For 11 films with (010) faces, the aim was to find one with a surface energy of 0.8 J/m², within 0.1 J/m². The surface energy was obtained one candidate at a time, with PBE in CP2K. The table below gives the mean nearest-neighbour distance for each candidate, as obtained in earlier calculations.

| candidate | crystal structure | film | mean nearest-neighbour distance (Å) |
|---|---|---|---|
| Ti2NbN3(010) | Immm | 8.6 Å | 2.088 |
| HfTiSi2(010) | P2_1/m | 5.5 Å | 2.499 |
| PdPtGe2(010) | Pmn2_1 | 11.4 Å | 2.528 |
| NbWSi4(010) | P2_1/m | 6.9 Å | 2.579 |
| TaW(010) | Cmmm | 6.9 Å | 2.752 |
| Zr2HfCN2(010) | Immm | 9.2 Å | 2.205 |
| Nb2O5(010) | Pmmn | 12.9 Å | 1.866 |
| Ta2VC3(010) | Immm | 8.7 Å | 2.086 |
| In3SbAsP(010) | Imm2 | 4.4 Å | 2.620 |
| TiAl3CuPt(010) | Amm2 | 3.7 Å | 2.544 |
| TiAl2(010) | Cmmm | 12.1 Å | 2.729 |

In the search, use was made of earlier results for films with (010) faces, which show that a higher surface energy is mostly found together with a larger mean nearest-neighbour distance.

A value of 1.5 J/m² was obtained for Zr2HfCN2(010), the first candidate. To bring the result down, Nb2O5(010) was taken next, as its mean nearest-neighbour distance of 1.866 Å is smaller. It gave 0.6 J/m². Too low, so the search moved to a larger mean nearest-neighbour distance, choosing Ta2VC3(010) at 2.086 Å. It gave 1.5 J/m². No crystal meeting the criteria was identified in three runs. A mean nearest-neighbour distance in the range 1.866 Å to 2.086 Å is indicated by the results and by the rule used for the search, but no candidate that has not yet been tried lies in that range. The best result, 0.6 J/m², was obtained for Nb2O5(010).